The lattice parameter c of GeO (Cmc2_1) should come to 10.61 Å, within 0.03 Å. Calculations in VASP with rev-vdW-DF2 show at which pressure this happens. Runs are possible only at 0, 1, 2 and 4 GPa.

Starting at 0 GPa, the calculation returns 11.21 Å. With the value too high, the search turns to 1 GPa, because pressure usually shortens the lattice parameters. The run gives 10.99 Å. The linear estimate from the last two runs is about 2.7 GPa. We run at 2 GPa, the closest available setting, and get 10.82 Å. A straight line through the last two runs reaches the target near 3.2 GPa. The nearest available setting is 4 GPa, which gives 10.60 Å. The value falls within the tolerance. No further run is needed.